This section finds the strain along [1-100] under uniaxial stress at which the mean nearest-neighbour distance of ZnS (P6_3mc) comes to 2.3052 Å, within 0.0008 Å, using calculations with PBEsol in Quantum ESPRESSO 7.5. Calculations are available only at -3, -2, -1 and 0 %.

A first run at 0 % yields 2.3167 Å. So far the value is too high. It is known that stretching a crystal usually moves its atoms apart, and this points to -1 % as the next setting. The calculation there gives 2.3112 Å.

The last two runs, joined by a straight line, point to about -2.1 %. The nearest setting on offer is -2 %. It gives 2.3057 Å. The result is within the tolerance, and with that the search is complete after three runs.